Exercise: matching a maximum atomic spin moment within a set of crystals of space group Immm

We are given 11 crystals of space group Immm and need one with a maximum atomic spin moment of 1.62 μB, to within 0.10 μB. Candidates are calculated one by one using PBEsol in SIESTA. The density of states near the Fermi level of each candidate is known from earlier calculations and is listed in the table below.

```
candidate   DOS within 0.2 eV of the Fermi level (states/eV per atom)
Co4Ni                                                            1.09
Zr2Ti2CrN5                                                       0.39
Fe4Ni3                                                           0.69
Co2NiCu2                                                         0.93
Mn2CrSe3                                                         0.45
Co2NiCuSn2                                                       1.06
Zr2VCN2                                                          0.48
Ni2Pd                                                            1.64
CoCuAg2Sn2                                                       0.64
Na2CrO2                                                          0.60
FePb2O3                                                          0.44
```

Here we rely on earlier results for crystals of space group Immm, in which a higher density of states near the Fermi level mostly goes together with a smaller maximum atomic spin moment. Starting with Fe4Ni3, the calculation gives a maximum atomic spin moment of 2.54 μB. Too high, then. Next is Co2NiCu2, whose density of states near the Fermi level of 0.93 states/eV per atom is higher, and it yields 1.54 μB. Here we have found the crystal in question, and no further run is needed.